To find which of 10 crystals of space group P-3m1 has a minimum direct gap of 1.010 eV within 0.100 eV, I calculated the candidates one by one using VASP 6.6.1 at the HSE06 level. I took the structures from an earlier relaxation with PBE.

The candidates and their known mean atomic masses are as follows.

```
candidate   mean atomic mass (u)
BaMg2Sb2                    85.9
ZnPb2S3                     96.0
LaYO3                       55.2
ScAlAg2O4                   44.0
Sr3MgNb2O9                  41.1
CaNb2Sn3O9                  48.4
LaScO3                      46.4
HfTi2Pb3O9                  69.3
YIn2N3                      60.1
CsLi3O2                     31.0
```

The choice was guided by earlier results for crystals of space group P-3m1, in which a higher mean atomic mass mostly came with a smaller minimum direct gap.

A first calculation for YIn2N3 gave 1.747 eV. This is too high, so I turned to a crystal with a higher mean atomic mass: HfTi2Pb3O9, whose mean atomic mass is 69.3 u. It gave 3.514 eV. Contrary to the rule, HfTi2Pb3O9 took the value further from the target, which shows that the mean atomic mass alone does not decide. With the result too high, a higher mean atomic mass was called for, and ZnPb2S3 (96.0 u) came next, giving 1.049 eV. This crystal is the one that was sought, and the search ended after three runs.